At which biaxial strain in the plane normal to [001] does the minimum direct gap of ZnGeP2 (chalcopyrite) come to 1.26 eV, within 0.01 eV? We find out with LDA in the unnamed plane-wave code. We restrict the search to the settings we can compute, which are -3, -2.25, -1.5, -0.75 and 0 %.

The first run, at -3 %, gives 1.34 eV.

The first run used a setting at one end of the range and gave a value that is too high. Only settings on one side remain. The next run therefore uses -2.25 %, which gives 1.31 eV.

We draw a straight line through the last two results. It hits the target near -1.00 %. We run at -0.75 %, the closest setting, and get 1.27 eV.

That is close enough to 1.26 eV, and we stop here after three runs.